Screening crystals that contain antimony for a target minimum direct gap

Which of 11 crystals that contain antimony has a minimum direct gap of 1.166 eV, within 0.100 eV? Runs with PW91 in SIESTA test one candidate at a time. Before these calculations, the structures had been relaxed with PBE.

For every candidate, the mean atomic mass is known in advance. It is listed below.

| candidate | mean atomic mass (u) |
|---|---|
| K3SbTe4 (R3c) | 93.7 |
| Al3Ga2Sb3As2 (Cm) | 73.6 |
| Li2SbOF5 (P3_1) | 27.4 |
| Li2TaSbO6 (R-3) | 41.3 |
| AlSbO4 (P3_121) | 35.5 |
| Zr4BiSb3O14 (R-3m) | 52.9 |
| Sn4BiSb3O14 (R-3m) | 57.9 |
| Tl3SbTe3 (R3m) | 159.7 |
| Si4BiSb3O14 (R-3m) | 41.4 |
| GaAlSb2 (P3m1) | 85.1 |
| Li2NbSbO6 (R3) | 32.5 |

For crystals that contain antimony, earlier results link mean atomic mass and minimum direct gap. A higher mean atomic mass mostly comes with a smaller minimum direct gap. The choice below follows this.

First candidate: Al3Ga2Sb3As2. Its minimum direct gap comes out at 0.415 eV.

The result is too low. Next is a crystal with a lower mean atomic mass: Si4BiSb3O14, with 41.4 u. It gives 2.422 eV.

A straight line through the last two results puts the target at a mean atomic mass of about 61.6 u. Closest among those left is Sn4BiSb3O14 (57.9 u), which gives 2.135 eV.

Status after three runs: no crystal found. The wanted mean atomic mass lies between 57.9 u and 73.6 u, according to the data and the search rule. No candidate left to try has a mean atomic mass in this window. The closest result came from Al3Ga2Sb3As2 (0.415 eV).